The target is a density of 7.56 g/cm³, within 0.40 g/cm³. There are 13 crystals of two elements to choose from. Candidates are calculated one by one, using PBE in the unnamed plane-wave code.

No calculation is needed for the mean atomic mass. It is known for every candidate, as listed.

| candidate | structure | mean atomic mass (u) |
|---|---|---|
| Ru3Bi | Cu3Au type | 128 |
| GaP | CsCl type | 50 |
| Al4Ru3 | R-3m | 59 |
| BeBr2 | P4_2/mnm | 56 |
| TaO | P4/nmm | 98 |
| Be3Se | Cu3Au type | 27 |
| BaC | zinc blende | 75 |
| Cs2Ge3 | Pm-3m | 97 |
| Be2Br | Pnnm | 33 |
| Al3Os | P4/mmm | 68 |
| Zr3H2 | R-3m | 55 |
| Zr3C2 | Cmmm | 60 |
| SnSe3 | Cu3Au type | 89 |

Among crystals of two elements, a higher mean atomic mass mostly goes with a higher density. Earlier results show this. We use it to pick the next candidate.

First comes Al4Ru3. Its result is 6.49 g/cm³.

Too low. The next candidate needs a higher mean atomic mass. That is Al3Os, at 68 u. Its result is 7.77 g/cm³.

The value lies within the tolerance. The crystal we wanted has been found.